**Tuning the mean nearest-neighbour distance of SrTiNbSnO6 (F-43m) by biaxial strain in the (001) plane**

For SrTiNbSnO6 (F-43m) we search for the biaxial strain in the (001) plane that gives a mean nearest-neighbour distance of 2.1115 Å within 0.0020 Å. Each run is a PET-OMAD-S calculation in UPET 0.3.1. The setup allows runs at -1.5, -0.75, 0, +0.75 and +1.5 % and at nothing in between.

A first calculation at 0 % yields 2.1354 Å. The current result is too high. It helps to recall that stretching a crystal usually moves its atoms apart. Following that, we moved to -0.75 %, with a result of 2.1237 Å. A linear estimate from the last two runs points to about -1.53 %. We run at the closest available setting, -1.5 %, and get 2.1121 Å. That is close enough to 2.1115 Å to count, so the search ends after three runs.